# Which of the crystals that contain selenium meets a set effective hole mass

The aim was to find which of 10 crystals that contain selenium had an effective hole mass of 0.126 mₑ, within 0.020 mₑ. The effective hole mass was calculated for one candidate at a time with PBEsol in CP2K.

The band gap of each candidate was known from earlier calculations and is listed below.

| candidate | structure | band gap (eV) |
|---|---|---|
| Al2SeS | Pmn2_1 | 1.662 |
| MgCd3Se2S2 | P3m1 | 0.825 |
| Zn2Cd2SeS3 | Cm | 1.100 |
| LiAlCd2Se4 | I-42m | 1.524 |
| BaCuSeF | P4/nmm | 1.318 |
| Zn4Te2SeS | Amm2 | 0.763 |
| AlCd2AgSe4 | I-42m | 0.593 |
| LaLuSe3 | C2/m | 0.536 |
| CdPbSe2 | P6_3mc | 0.854 |
| ZnCd3Te2SeS | Pm | 0.353 |

Among crystals that contain selenium, a larger band gap had mostly gone with a larger effective hole mass in earlier results. The search used this as a guide, within crystals that contain selenium only. The first candidate was Zn2Cd2SeS3, with a calculated effective hole mass of 0.311 mₑ. Since the value exceeded the target, MgCd3Se2S2 was chosen for its smaller band gap of 0.825 eV. Its result was 0.320 mₑ. The result for MgCd3Se2S2 moved away from the target, against the rule of thumb, so the band gap was not all that counted. The search continued. Since the value exceeded the target, LaLuSe3 was chosen for its smaller band gap of 0.536 eV. Its result was 0.306 mₑ. Above target, so the search moved to a smaller band gap: ZnCd3Te2SeS (0.353 eV) gave 0.137 mₑ. This was the crystal sought, and the search for 0.126 mₑ ended after four runs.